Finding the strain along [010] under uniaxial stress that gives BiSI (Pnma) the wanted minimum direct gap

We want the strain along [010] under uniaxial stress at which BiSI (Pnma) has a minimum direct gap of 1.64 eV, to within 0.01 eV. To find it we run PBEsol+D3(BJ) in GPAW at several settings. The crystal structures were relaxed beforehand with PBE+D3(BJ), not with the method used for these values. Runs are possible only at -1.5, 0, +1.5 and +3 %.

At +3 % the result is 1.62 eV. The first run sat at one end of the available range and came out too low, so only settings on one side remain. The next run uses 0 % and gives 1.68 eV.

Drawing a straight line through the last two points puts the target near +2.0 %. So we go to +1.5 %, which gives 1.65 eV. That meets the target of 1.64 eV within the tolerance, so no further runs are needed.